The question was at which biaxial strain in the (010) plane the effective electron mass of BiPF10 (P-1) reached 1.87 mₑ, within 0.01 mₑ. I answered it with calculations using PBE+D3(BJ) in Quantum ESPRESSO. The calculations could only be run at 0, +1, +2 and +3 %.

The starting point was 0 %, and the run there gave 1.78 mₑ. The result from the first run, made at an end setting, was too low. Because no setting existed past that end, the search could only continue in one direction, and +1 % gave 1.82 mₑ. From a linear estimate based on the last two runs, the target lay at about +2.2 %. I used +2 %, the nearest setting available, and got 1.87 mₑ. The result was within the tolerance, which ended the search after three runs.